We want the biaxial strain in the (001) plane that brings the volume per atom of Ni2CuSn (Ama2) to 13.29 Å³, allowing 0.01 Å³ either way. Calculations with MACE-MPA-0 in MACE 0.3.16 settle this. The workflow supports runs at -0.5, 0, +0.5 and +1 % and at no other settings.

We start at 0 %, which gives 13.36 Å³.

With the value too high at this point, the physics helps: stretching a crystal usually gives it more volume. Following that, the next setting is −0.5 %, which gave 13.29 Å³.

This meets the target of 13.29 Å³ within the tolerance, so no further runs are needed.